Finding the strain along [001] under uniaxial stress at which MgIn (P4/mmm) reaches a wanted volume per atom

Using UPET with PET-OMat-S, we search for the strain along [001] under uniaxial stress at which the volume per atom of MgIn (P4/mmm) equals 23.452 Å³, allowing 0.004 Å³. Runs can be performed at -1.5, -1, -0.5 and 0 %, but not at any intermediate setting.

Starting at 0 %, we obtain 23.472 Å³. The value we have is too high, and stretching a crystal usually gives it more volume. This places the next run at −0.5 %, which returns 23.451 Å³. This matches the target of 23.452 Å³ within the tolerance, so the search ends.